### Searching point defects in crystals that contain bismuth for a target substitution energy

Target: a substitution energy of 1.26 eV, within 0.10 eV, among 14 point defects in crystals that contain bismuth. Candidates were calculated one by one with MACE-MPA-0+D3(BJ) in MACE.

From earlier calculations, the candidates have the following distances to the site's neighbours:

```
candidate	crystal structure	defect	mean distance to neighbours (Å)
MnBi2Te4	–	Al-doped, sheet, cell of 28 atoms	2.880
AlGaBiSb	R3m	Ge-doped, cell of 28 atoms	2.484
BiSbTe2S	R3m	P-doped, cell of 35 atoms	2.895
Bi5SbSe6	P3m1	Sn-doped, cell of 36 atoms	2.998
Bi4Te3S3	–	As-doped, sheet, cell of 20 atoms	2.804
Bi2S3	–	Br-doped, sheet, cell of 30 atoms	3.135
BiSbTe2	P3m1	Mo-doped, cell of 36 atoms	2.740
Bi2Sb4Te9	P-1	I-doped, cell of 30 atoms	3.220
BiSbTe2Se	R3m	Br-doped, cell of 30 atoms	3.071
Ti4Bi2O11	C2/m	P-doped, cell of 34 atoms	2.148
Bi2Te2S	R-3m	I-doped, cell of 35 atoms	3.223
Bi2Sb2Te5S	Cm	Ge-doped, cell of 30 atoms	3.070
Bi3SbTe5Se	R3m	S-doped, cell of 40 atoms	2.787
Bi2SO5	Aem2	Sn-doped, cell of 32 atoms	2.464
```

Among earlier results for point defects in crystals that contain bismuth, those with a larger distance to the site's neighbours mostly have a lower substitution energy, which guides the choice here.

1. The search starts with Ge-doped Bi2Sb2Te5S, giving 0.15 eV.
2. Too low. A smaller distance to the site's neighbours should help, so P-doped BiSbTe2S (2.895 Å) comes next, giving 1.34 eV.

This meets the target of 1.26 eV, so it is the crystal in question.